### Looking through crystals of four elements for a wanted band gap

Search over 12 crystals of four elements for a band gap of 1.173 eV, to within 0.100 eV. Calculations: HSE03 in VASP, one crystal at a time. Geometries: taken from a prior relaxation with r2SCAN. Candidates with their known mean atomic mass:

```json
[
  {"candidate": "Mg2ZnCdO4", "structure": "P4/mmm", "mean atomic mass (u)": 36.3},
  {"candidate": "AlGaIn2Sb4", "structure": "I-42m", "mean atomic mass (u)": 101.7},
  {"candidate": "YSc2InO6", "structure": "R3", "mean atomic mass (u)": 39.0},
  {"candidate": "Sr2HfTiO6", "structure": "P4/mmm", "mean atomic mass (u)": 49.8},
  {"candidate": "Li2NbVO6", "structure": "Fm-3m", "mean atomic mass (u)": 25.4},
  {"candidate": "Ca2ScTaO6", "structure": "P4/mmm", "mean atomic mass (u)": 40.2},
  {"candidate": "AlGaSbP", "structure": "P3m1", "mean atomic mass (u)": 62.4},
  {"candidate": "HfAlIrRu", "structure": "F-43m", "mean atomic mass (u)": 124.7},
  {"candidate": "Li2NbBiO6", "structure": "Fm-3m", "mean atomic mass (u)": 41.2},
  {"candidate": "BaSc2ZrO6", "structure": "P4/mmm", "mean atomic mass (u)": 41.4},
  {"candidate": "Al3Ga3In2As8", "structure": "C2", "mean atomic mass (u)": 69.9},
  {"candidate": "SrCaAsI", "structure": "Pmm2", "mean atomic mass (u)": 82.4}
]
```

For crystals of four elements, a higher mean atomic mass has mostly gone with a smaller band gap in earlier results. This guides the choice here.

First candidate: AlGaIn2Sb4, band gap 0.614 eV. That is below the target. Moved to a lower mean atomic mass with Al3Ga3In2As8, at 69.9 u. Result: 1.122 eV. This crystal meets the target of 1.173 eV. Search ended after two runs.